# Finding the strain along [001] under uniaxial stress that gives Ga2InN3 (I-4m2) a desired transverse strain

Calculations with PET-OMat-S in UPET are used to determine the strain along [001] under uniaxial stress at which Ga2InN3 (I-4m2) reaches a transverse strain of 0.8 %, allowing a deviation of 0.1 %. Calculations are available only at -2, -1, +1 and +2 %, so the answer can be given only in terms of these settings.

The first setting tried is −1 %, which gives 0.3 %.

It is established that a crystal that is stretched in one direction usually shrinks across it. As the value found up to this point is too low, the search continued at −2 %, where the calculation gave 0.7 %.

The result is thus within the tolerance, which concludes the search after two runs.